The task here is to find, among 13 crystals that contain gallium, a crystal whose shear modulus is 83.86 GPa within 3.00 GPa. Each candidate is calculated in turn with SevenNet-l3i5 in SevenNet 0.13.0. For each candidate, the volume per atom is already known from earlier calculations, and we list it below.

| candidate | structure | volume per atom (Å³) |
|---|---|---|
| Ga2Cd4O7 | P6_3/mmc | 14.34 |
| SrGa2Ge2O8 | P-3 | 15.76 |
| Al5Ga7C3 | P1 | 19.47 |
| GaCuSeS | Cc | 20.79 |
| NbGaO4 | P2/c | 11.09 |
| GaInP2N4O2 | P1 | 12.83 |
| GaN | wurtzite | 11.73 |
| NbGaO4 | P2_1/c | 10.35 |
| NbGa2W5 | P-4m2 | 16.08 |
| Ti4TaAlGa4 | C2/m | 15.98 |
| Sc2AlGaAs4 | Amm2 | 26.57 |
| ZnGa2In2CuO8 | Pm | 12.10 |
| Zn6Al3GaO12 | Pm | 11.07 |

We know from earlier results that, within crystals that contain gallium, a larger volume per atom usually comes with a lower shear modulus, and we let this guide the choice.

We begin with SrGa2Ge2O8, whose shear modulus comes out at 29.73 GPa.

We are below the target, so a crystal with a smaller volume per atom comes next. For NbGaO4 (P2_1/c), with 10.35 Å³, the value is 83.85 GPa.

The result agrees with the target within the tolerance, so the search ends with this crystal.